Determination of the share of C replaced by N that yields a prescribed shear modulus in HfC (rock salt)

For HfC (rock salt), the share of C replaced by N giving a shear modulus of 93 GPa within 3 GPa is searched for, using SevenNet-0 as implemented in SevenNet. The settings considered here are restricted to 0, 25, 50, 75 and 100 %.

The first run, at 25 %, yields 144 GPa. This value is too high, and a single run does not show in which direction to proceed, so a second run is made at 75 %. It gives 111 GPa. The previous step fell short in the right direction. The next run is therefore made at 100 %, giving 93 GPa. With this value, the target of 93 GPa is met within the tolerance, so the search was ended after three runs.